At what strain along [111] under uniaxial stress does InSb (zinc blende) reach a uniaxial stress of 0.63 GPa, within 0.10 GPa? I addressed this with a series of LDA calculations in SIESTA 5.4.2. Calculations can be carried out only at the following settings: -1.6, -0.8, +0.8 and +1.6 %.

The initial calculation at +1.6 % resulted in 1.14 GPa.

The value obtained so far was too high. Since more stretching needs more tensile stress, I chose +0.8 % as the next setting, which gave 0.56 GPa. The result agrees with the target within the tolerance, and the search was complete after two runs.